The aim of this numerical experiment is to find the share of Te replaced by Se at which the band gap of AgInTe2 (I-42d) reaches 0.48 eV, within 0.01 eV, using r2SCAN calculations in VASP. Runs are available at 0, 25, 50, 75 and 100 % and at no other setting.

The search opens with a run at 0 %, which gives 0.53 eV. With the first run placed at the outermost setting and its result above the target, every remaining candidate lies on one side. The next step is 25 %, and it gives 0.47 eV. With this value inside the tolerance, the search is complete after two runs.